The question was which of these 10 films with (100) faces reaches an ionisation energy of 4.86 eV, give or take 0.10 eV. I worked through them one by one with HSE06 in VASP. The crystal structures I started from were relaxed with PBE.

From earlier calculations, the band gap of each candidate is already known:

```json
[
  {"candidate": "Al2InAs2P(100)", "crystal structure": "Imm2", "film": "8.2 Å", "band gap (eV)": 1.9},
  {"candidate": "GeSnO4(100)", "crystal structure": "P-42_1m", "film": "7.0 Å", "band gap (eV)": 3.1},
  {"candidate": "YTaO4(100)", "crystal structure": "I-4m2", "film": "6.0 Å", "band gap (eV)": 3.0},
  {"candidate": "Al4GaP5(100)", "crystal structure": "I-4m2", "film": "3.9 Å", "band gap (eV)": 3.0},
  {"candidate": "InCuSe2(100)", "crystal structure": "Pmn2_1", "film": "6.2 Å", "band gap (eV)": 1.4},
  {"candidate": "Pb5Te2Se3(100)", "crystal structure": "C2/m", "film": "6.5 Å", "band gap (eV)": 0.8},
  {"candidate": "GaIn2SbAs2(100)", "crystal structure": "Imm2", "film": "8.8 Å", "band gap (eV)": 1.5},
  {"candidate": "CaLaAlO4(100)", "crystal structure": "I4mm", "film": "7.5 Å", "band gap (eV)": 4.3},
  {"candidate": "BiSbSe3(100)", "crystal structure": "Pnma", "film": "17.4 Å", "band gap (eV)": 1.5},
  {"candidate": "ZrHfTi2O8(100)", "crystal structure": "I-4m2", "film": "10.2 Å", "band gap (eV)": 4.5}
]
```

For films with (100) faces, previous results suggest that a larger band gap tends to mean a higher ionisation energy, and I picked candidates accordingly.

1. First up was CaLaAlO4(100), at 5.78 eV.
2. Too high. Next I took GeSnO4(100), whose band gap is smaller (3.1 eV), and got 9.19 eV.
3. This didn't follow the rule: GeSnO4(100) took me further from the target. Evidently band gap doesn't decide everything, so I continued. As the result exceeds the target, the next candidate has a smaller band gap. Pb5Te2Se3(100) (0.8 eV) yields 4.92 eV.

So this one fits, and I did not need to look further.